### Pressure as a control on the lattice parameter a of Ga3InSe3S (P3m1)

For Ga3InSe3S (P3m1), we search for the pressure that yields a lattice parameter a of 3.747 Å within 0.004 Å, running PBE+D3(BJ) calculations in GPAW. Runs are available at 0, 1, 2, 3 and 4 GPa and at no other settings.

The first run, at 0 GPa, gives 3.793 Å. The search now has a value that is too high. Because pressure usually shortens the lattice parameters, it turns to 1 GPa, and this run produces 3.770 Å. A linear estimate places the target at about 2.0 GPa. Taking the nearest available setting, 2 GPa, we obtain 3.748 Å. This is within the tolerance of the target value, so the search ends.